At which pressure does the density of SrTiNbSnO6 (F-43m) reach 5.910 g/cm³, within 0.010 g/cm³? Calculations with PBE in CP2K 2026.2 are used to answer this question. Calculations are available only at the following settings: 0, 2.5, 5 and 7.5 GPa.

Starting at 0 GPa gives a value of 5.670 g/cm³.

It is well established that pressure raises the density. As the current result was too low, the setting 2.5 GPa was the sensible next choice, and it returned 5.752 g/cm³.

Drawing a straight line through the last two points places the target near 7.3 GPa. The run is made at 7.5 GPa, the nearest possible setting, and returns 5.904 g/cm³.

The result falls within the tolerance, which concludes the search.

The following table summarises each of these runs in turn, from the first to the last.

| pressure (GPa) | density (g/cm³) |
|---|---|
| 0 | 5.670 |
| 2.5 | 5.752 |
| 7.5 | 5.904 |